The aim is to identify, among 11 films that contain tin, a crystal whose ionisation energy is 4.6 eV to within 0.1 eV. Candidates are calculated one after another with PBEsol using Quantum ESPRESSO. Earlier calculations give the following values of mean nearest-neighbour distance for the candidates.

```
candidate	crystal structure	film	mean nearest-neighbour distance (Å)
Sn5Se4S(11-20)	R-3m	4.2 Å	2.7058
Sn3PbO8(010)	Cmmm	6.8 Å	2.0328
SiSnSO3(010)	–	9 Å, S at the surface	1.8339
Sn3N4(0001)	P6_3/m	5.2 Å	2.0107
Ca2SnO4(100)	Pbam	8.6 Å	2.1254
HfSnO4(010)	P2_1/c	4.8 Å	1.9756
SnS(010)	Pnma	8.0 Å	2.5631
SnSe(110)	rock salt	8.4 Å	2.7705
CsRbSnF6(11-20)	P3m1	6.2 Å	2.1575
Sr2TiSnO6(100)	I4/m	8.4 Å	2.0358
TlSn2SbO6(010)	Amm2	8.6 Å	2.0509
```

Earlier results for films that contain tin show that those with a larger mean nearest-neighbour distance mostly have a lower ionisation energy. This guides the choice of the next candidate.

HfSnO4(010) is taken first. Its ionisation energy comes out as 7.8 eV. To bring the result down, a crystal with a larger mean nearest-neighbour distance is chosen, namely Sn5Se4S(11-20) at 2.7058 Å, and it yields 4.8 eV. A linear estimate from the last two results places the target near a mean nearest-neighbour distance of 2.7545 Å. The closest remaining candidate is SnSe(110), at 2.7705 Å, which yields 4.6 eV. With this result the target of 4.6 eV is met within the tolerance, and this crystal is therefore the answer.